Among 8 crystals of space group Pmm2, which one has a density of 10.618 g/cm³, within 0.200 g/cm³? r2SCAN calculations in VASP 6.6.1 are run for one candidate at a time. The mean atomic mass is known for all candidates and is given here.

| candidate | mean atomic mass (u) |
|---|---|
| ZrSiSnC | 62.51 |
| In4SbN3 | 77.88 |
| In4AsN3 | 72.03 |
| Ag3Bi | 133.15 |
| In4PN3 | 66.53 |
| ZrTi2NbSi4 | 49.03 |
| Ni3Cu3Sb2 | 76.28 |
| ZrHf2Nb | 135.28 |

For crystals of space group Pmm2, mean atomic mass and density mostly rise together: a higher mean atomic mass, a higher density. This guides which candidate comes next.

Run 1 is In4PN3. Its density comes out as 6.221 g/cm³.

Below the target. A higher mean atomic mass is needed, so ZrHf2Nb comes next, with 135.28 u. Its result is 10.468 g/cm³.

This crystal meets the target. Done.